The question was which of 11 crystals that contain boron came to a cohesive energy of 4.73 eV/atom, within 0.05 eV/atom. Candidates were calculated one after the other with RPA@HF in VASP. Before these runs, the structures had been relaxed using HSE06. The mean atomic mass of each candidate was already known:

| candidate | structure | mean atomic mass (u) |
|---|---|---|
| LiAgB2Se4 | I-4 | 56.5 |
| LiAgB2S4 | I-4 | 33.1 |
| AgBS2 | I-42d | 45.7 |
| BP | wurtzite | 20.9 |
| LiAgB2O4 | I-4 | 25.1 |
| BAs | wurtzite | 42.9 |
| LiBS2 | I-42d | 20.5 |
| AlB2SbP2 | P3m1 | 38.7 |
| AlB2SbAs2 | P3m1 | 53.4 |
| B2AsP | Cm | 31.9 |
| B4AsP3 | Cm | 26.4 |

Previous results for crystals that contain boron had shown that the cohesive energy was mostly lower where the mean atomic mass was higher. This was used to pick candidates. The search began with AlB2SbP2. Result: 3.96 eV/atom. Too low, so a crystal with a lower mean atomic mass was taken next: BP (mean atomic mass 20.9 u). It gave 4.91 eV/atom. Fitting a straight line to the last two results pointed to a mean atomic mass of about 24.3 u. Next was LiAgB2O4, with 25.1 u, the nearest available. Result: 5.09 eV/atom. Contrary to the guide, LiAgB2O4 gave a result further from the target, which showed that the mean atomic mass was not all that counted. Search continued. To bring the value down toward the target, a higher mean atomic mass was tried: LiAgB2S4, at 33.1 u, which gave 3.88 eV/atom. A straight line through the last two results put the target at a mean atomic mass of about 27.5 u. Of those left, B4AsP3 came nearest (26.4 u) and gave 4.73 eV/atom. That matched the target of 4.73 eV/atom within the tolerance, and the search among crystals stopped here.